## Dependence of the product of resistivity and mean free path of LaH2 (fluorite) on biaxial strain in the (001) plane

The aim is to find the biaxial strain in the (001) plane at which the product of resistivity and mean free path of LaH2 (fluorite) reaches 17.40 ×10⁻¹⁶ Ω m², within 0.01 ×10⁻¹⁶ Ω m². This is determined by calculations with r2SCAN in the unnamed code. The setting can take only the values -1, -0.5, 0, +0.5 and +1 %, and no others are available for calculation.

A first calculation at 0 % gives a value of 17.31 ×10⁻¹⁶ Ω m². The result falls short of the target, but one run does not indicate the direction of change. A second run at +0.5 % gives 17.40 ×10⁻¹⁶ Ω m². This result lies within the tolerance, and the search ended.